The pressure is adjusted until the volume per atom of BeO (wurtzite) lies within 0.030 Å³ of 6.382 Å³. Each run uses LDA as implemented in ABINIT. The search is restricted to 0, 3, 6 and 12 GPa, since runs are possible at these settings alone.

The search begins at 0 GPa, which gives 6.632 Å³.

The value obtained so far was too high. It is known that pressure lowers the volume per atom. The next run therefore used 6 GPa, on the side this points to. It gave 6.471 Å³.

A linear estimate from the last two results points to about 9.3 GPa. The run at 12 GPa, the closest available setting, gives 6.326 Å³.

Between the neighbouring settings 6 GPa and 12 GPa, the result passes the target of 6.382 Å³. Neither of the two results is close enough to count. The closest is the one for 12 GPa, at 6.326 Å³. The target would be reached at about 9.7 GPa if the result varied linearly between them.